I want to find, among 9 single layers, one with an ionisation energy of 5.586 eV, within 0.060 eV. I compute the candidates one after another with HSEsol in VASP. The geometries had been relaxed with r2SCAN before I ran these calculations. For each candidate the band gap is available from earlier calculations and is listed here.

```
candidate      band gap (eV)
HfSe2                    1.3
HfO2                     6.5
Bi2Sb2Te4SeS             1.1
HfSnSe4                  0.2
ZrHf3Te2Se4S2            0.7
HfS2                     2.1
ZrSe2                    1.2
BiSbTe2S                 1.2
Zr3HfTe2Se4S2            0.7
```

Guide for the search: among single layers, earlier results show that a larger band gap mostly comes with a higher ionisation energy. The first candidate is BiSbTe2S, which gives 5.681 eV. With the result above the target, I go to a smaller band gap and calculate Bi2Sb2Te4SeS (1.1 eV). It gives 5.604 eV. This crystal is the one I was looking for, so the search ends here.